### Searching among crystals that contain hafnium for a wanted band gap

We search 15 crystals that contain hafnium for a band gap of 0.805 eV, within 0.100 eV, running LDA in GPAW 26.7.0 for one candidate at a time. The geometries were taken from an earlier relaxation with PBEsol. For each candidate, the mean atomic mass is known in advance:

```
candidate	structure	mean atomic mass (u)
HfO2	fluorite	70
Zr3HfO8	Pmm2	48
HfSnS3	Pnma	79
BaCaHfSnO6	F-43m	57
Mg2ZrHf2TiO10	Cm	44
SrHf2SnO6	P4/mmm	66
Zr3HfO8	P-4m2	48
Sr4Zr2HfTiO12	P4/m	48
Zr3Hf3C2N2	R32	86
HfTiPb2O6	I4mm	74
Zr3HfS8	Pm	59
HfO2	P4_2/mnm	70
ZrHfTi2O8	Imm2	41
ZrHfO4	P-4m2	56
HfSi2O6	C222	37
```

The choice is guided by earlier results for crystals that contain hafnium, where a higher mean atomic mass mostly went along with a smaller band gap. For Zr3HfO8 (Pmm2), the first crystal calculated, the band gap is 4.046 eV. The value is above the target. A higher mean atomic mass is therefore sought, and HfSnS3 (79 u) is calculated next, giving 0.779 eV. This is the crystal we were looking for, so the search ends here.